Goal: find the pressure at which Cs2TlAuI6 (P4/mmm) has a volume per atom of 36.8 Å³, within 0.6 Å³. We use PBE calculations in GPAW. Values are available at 0, 2, 4 and 8 GPa. Other settings have no entries.

We start at 0 GPa. This gives 45.4 Å³. So far the result is too high. We know that pressure lowers the volume per atom. This points to 2 GPa, which gives 41.0 Å³.

A straight line through the last two runs reaches the target at about 3.9 GPa. The nearest available setting is 4 GPa. It gives 38.5 Å³. This is closer, but not close enough. We go further, to 8 GPa. The result is 35.3 Å³. The results for 4 GPa and 8 GPa lie on either side of 36.8 Å³. No setting lies between them. Neither result is within the tolerance. The best one is 8 GPa, which gives 35.3 Å³. A straight line gives about 6.1 GPa for the target.